We calculate the density of NiPt3Si2Ge2 (Pm) with PBE in VASP 6.6.1 at several values of the strain along [010] under uniaxial stress, and stop when it reaches 11.381 g/cm³ within 0.006 g/cm³. We restrict the search to 0, +1.2, +2.4 and +3.6 %, since the setup allows runs at these settings only.

We begin with a run at 0 %, which gives 11.417 g/cm³. The last run leaves the value too high. It is known that stretching a crystal usually lowers its density. Accordingly, the next run takes +1.2 %, giving 11.377 g/cm³. The value is close enough to 11.381 g/cm³, so no further runs follow.